At which biaxial strain in the (0001) plane does the band gap of In2SbI (P6_3mc) come to 0.589 eV, within 0.020 eV? Calculations with PBE+D3(BJ) in Quantum ESPRESSO are used to answer this. The available settings are limited to -1, 0, +1 and +2 %.

At −1 %, the first calculation gives 0.352 eV. Starting from an extreme setting gave a value that is too low. That leaves settings on one side only, and the next run, with +1 %, gives 0.597 eV. This meets the target within the tolerance. The search ends after two runs. Interpolated between the runs, the setting for exactly 0.589 eV is about +0.93 %.